We search for the biaxial strain in the (001) plane that brings the volume per atom of BaSrSi4 (I-4m2) to 23.1 Å³, within 0.1 Å³, using PET-OMAD-S calculations in UPET 0.3.1. The available settings are limited to -1.5, -0.75, 0, +0.75 and +1.5 %.

We start at 0 % and obtain 23.4 Å³.

The result so far is too high. The search continues on the side indicated by the fact that stretching a crystal usually gives it more volume, with -0.75 % giving 23.1 Å³.

This satisfies the target within tolerance, and the search ends.